This search looks among 17 crystals of space group P4/mmm for a transverse speed of sound of 1.294 km/s within 0.100 km/s. Candidates are taken one by one, and each is calculated with PET-OMAD-S in UPET.

The following table lists the candidates together with their known mean atomic mass.

```json
[
  {"candidate": "Ta2Al5Ag", "mean atomic mass (u)": 75.58},
  {"candidate": "SrCuO2", "mean atomic mass (u)": 45.79},
  {"candidate": "CsRbI2", "mean atomic mass (u)": 118.04},
  {"candidate": "PdIr", "mean atomic mass (u)": 149.32},
  {"candidate": "TaCu2Ir", "mean atomic mass (u)": 125.07},
  {"candidate": "TiTaC2", "mean atomic mass (u)": 63.21},
  {"candidate": "Sc2ZnGa", "mean atomic mass (u)": 56.25},
  {"candidate": "MgZnAu6", "mean atomic mass (u)": 158.94},
  {"candidate": "Al2Ir", "mean atomic mass (u)": 82.06},
  {"candidate": "LaSnPb2", "mean atomic mass (u)": 168.00},
  {"candidate": "Pt8SiGe3", "mean atomic mass (u)": 150.55},
  {"candidate": "AlCuAg2", "mean atomic mass (u)": 76.57},
  {"candidate": "RuOsSi2", "mean atomic mass (u)": 86.87},
  {"candidate": "SrCa2BiN", "mean atomic mass (u)": 78.15},
  {"candidate": "ZrSF2", "mean atomic mass (u)": 40.32},
  {"candidate": "AlMoN2", "mean atomic mass (u)": 37.74},
  {"candidate": "Ti2TaRu3", "mean atomic mass (u)": 96.65}
]
```

We can use a trend from earlier results for crystals of space group P4/mmm: those with a higher mean atomic mass mostly show a lower transverse speed of sound.

1. The first candidate is SrCa2BiN, and its transverse speed of sound comes out as 2.908 km/s.
2. The result lies above the target, so we pick Pt8SiGe3, whose mean atomic mass of 150.55 u is higher. Its result is 1.885 km/s.
3. This is too high, so we move to a crystal with a higher mean atomic mass: LaSnPb2, with 168.00 u. It gives 1.075 km/s.
4. From a straight line through the two most recent results, the target corresponds to a mean atomic mass of about 163.28 u. The closest remaining crystal is MgZnAu6 (158.94 u), with a result of 1.279 km/s.

MgZnAu6 meets the target with 1.279 km/s, after four runs.